### Finding the pressure that gives NbPbNO2 (P4/mmm) its wanted minimum direct gap

At which pressure does the minimum direct gap of NbPbNO2 (P4/mmm) reach 0.59 eV, within 0.01 eV? Calculations with HSE06 in VASP 6.6.1 answer this. We use crystal structures that r2SCAN relaxed beforehand. The available runs use 0, 3, 6 and 12 GPa, and nothing lies in between.

The search begins at 12 GPa, which gives 0.50 eV. The search starts at the end of the available range, but the value there is too low. As a result, every remaining candidate lies on one side, and 6 GPa comes next. It yields 0.55 eV. A linear estimate from the last two runs puts the target near 1.2 GPa. We run the nearest available setting, 0 GPa, and obtain 0.60 eV. That is close enough to the target of 0.59 eV, and the search ends here.